**Crystals that contain aluminium and their refractive indices: finding the one we needed**

Among 15 crystals that contain aluminium, we looked for a crystal whose refractive index came to 2.58, to within 0.05, running EV93 in VASP for one candidate at a time. Before any of this, the crystal structures had been relaxed with r2SCAN.

The table below gave the band gap for every candidate, taken from earlier calculations.

```
candidate,structure,band gap (eV)
Al2CuAgO4,P-6m2,1.1
AlAgS2,P3m1,2.2
Al2GeSe,I-42d,1.6
MgAlGaO4,Cm,3.6
Zn2AlCuTe4,I-42m,1.6
MgAl2O4,R3m,5.1
AlGaCu2S4,I-4,1.7
AlAgO2,P3m1,1.5
LiAlS2,I-42d,4.3
Mg2AlGa3O8,Cm,3.3
MgZnAlCuTe4,I-4,1.8
AlAgSe2,P3m1,1.4
MgAl2Se4,I-42m,2.7
Mg2Al3GaO8,Cm,4.5
Mg2AlCuTe4,I-42m,1.9
```

We relied on a trend from earlier results for crystals that contain aluminium: a larger band gap mostly came with a lower refractive index.

We picked MgAl2Se4 to start with, and it came out at 2.24. It was too low, so we went for a crystal with a smaller band gap. That was AlGaCu2S4, at 1.7 eV, and it came out at 2.58. That result met the target, and we were done after two runs.